For ScGeSbSe4 (R3m), the aim is to find the biaxial strain in the (0001) plane at which the mean nearest-neighbour distance comes to 2.7169 Å, within 0.0010 Å, using rev-vdW-DF2 calculations in Quantum ESPRESSO. Within this work, runs are possible at -0.8, 0, +0.8 and +1.6 % and at no other settings.

With 0 % as the first setting, the result is 2.7014 Å. It is known that stretching a crystal usually moves its atoms apart. With the present value too low, the next run therefore uses +0.8 %, which yields 2.7089 Å.

Drawing a straight line through the last two results puts the target at about +1.65 %, so the next run is at +1.6 %, the nearest setting available. It gives 2.7164 Å. Since this result is close enough to the target of 2.7169 Å, the search ends.